# Selection among crystals of space group P-6m2 by maximum zone-centre phonon frequency without LO shift

We sought, among 11 crystals of space group P-6m2, one with a maximum zone-centre phonon frequency without LO shift of 304.96 cm⁻¹, within 20.00 cm⁻¹. The maximum zone-centre phonon frequency without LO shift was calculated for one candidate at a time, using PET-MAD-S 1.6 in UPET. Values of the volume per atom from earlier calculations are available for all candidates and are collected in the table below.

```
candidate  volume per atom (Å³)
Cd3BiAs2P                  30.1
TiNbSi2                    15.5
Ta2WCN2                    10.8
Ga2CuSnN4                  12.0
Cd2Cu2AsP                  17.6
Sc3InN4                    13.7
BaAlGe                     28.3
InPS2                      20.4
TaWMo2C4                   12.3
Ba2Cu2AsP                  24.2
VWN2                        9.4
```

For crystals of space group P-6m2, earlier results indicate that the maximum zone-centre phonon frequency without LO shift is mostly lower where the volume per atom is larger. This served as a guide in the search.

We began with Ta2WCN2, whose maximum zone-centre phonon frequency without LO shift comes out as 737.90 cm⁻¹. Being too high, the value calls for a larger volume per atom. For Ba2Cu2AsP, with 24.2 Å³, the result is 200.85 cm⁻¹. Following the linear estimate of about 21.6 Å³ for the volume per atom, the next candidate was InPS2 (20.4 Å³), which yields 407.83 cm⁻¹. With the results in hand and the search rule applied, the wanted crystal is expected to have a volume per atom between 20.4 Å³ and 24.2 Å³. Among the candidates not yet tried, none lies in that range, and the search therefore ends here. The closest value was found for InPS2, namely 407.83 cm⁻¹.